Selecting a crystal by volume per atom among crystals that contain oxygen

Here, 12 crystals that contain oxygen are candidates, and the task is to find one whose volume per atom is 8.41 Å³, within 0.30 Å³. Volume per atom is calculated for each in turn with PBEsol+D3 in SIESTA.

Below, the known mean atomic mass is given for each candidate.

```
candidate   structure  mean atomic mass (u)
Zn4S3O          P-43m                    47
Al2O3            R-3c                    20
MgZn2O3          Imm2                    34
LiBiO3           R-3c                    53
GaAgO2       P6_3/mmc                    52
BaSrO4           I422                    48
Mg2Zn3CdO6       P3m1                    38
ZnCd3O4         P-43m                    58
AlGaAg2O4       P-3m1                    47
Ca6Si2SO         C2/m                    34
NaHO              R3m                    13
MgO         rock salt                    20
```

In earlier results for crystals that contain oxygen, crystals with a higher mean atomic mass mostly show a larger volume per atom, and the candidates are chosen accordingly.

Starting with LiBiO3, the volume per atom comes out as 12.16 Å³. Too high. Next comes Mg2Zn3CdO6, whose mean atomic mass is lower at 38 u, and it gives 9.97 Å³. MgZn2O3 follows, as its mean atomic mass of 34 u is lower and the last result was too high. The result is 11.77 Å³. With MgZn2O3, the result moved away from the target, against expectation from mean atomic mass. Other factors play a part, and the search goes on. Since the result is too high, Al2O3 is chosen for its lower mean atomic mass (20 u). It gives 8.54 Å³. That value lies within the tolerance, and the search among crystals ends here after four runs.